Here the question is which crystal among 11 crystals of space group P2/c reaches a minimum direct gap of 1.004 eV, within 0.100 eV. We calculate the minimum direct gap candidate by candidate with PBE+D3(BJ) in VASP 6.6.1. To guide the choice, the table below lists the mean atomic mass of each candidate, which is already known.

| candidate | mean atomic mass (u) |
|---|---|
| ReCl4 | 65.60 |
| ZrBr4 | 82.17 |
| ZrI4 | 119.76 |
| ZrCl4 | 46.60 |
| Zn2SO4 | 32.40 |
| ZrPtS4 | 69.09 |
| ZrPtSe4 | 100.36 |
| HfF4 | 50.90 |
| SnCl4 | 52.10 |
| HfI4 | 137.22 |
| TiCl4 | 37.93 |

The choice of candidates is guided by earlier results for crystals of space group P2/c, in which a higher mean atomic mass mostly comes with a smaller minimum direct gap. The first candidate is TiCl4, and the calculation gives 2.425 eV. Because the value is above the target, we look for a higher mean atomic mass and take ZrPtS4 (69.09 u). Its result is 0.937 eV. This crystal is therefore the one we were looking for, and the search ends here.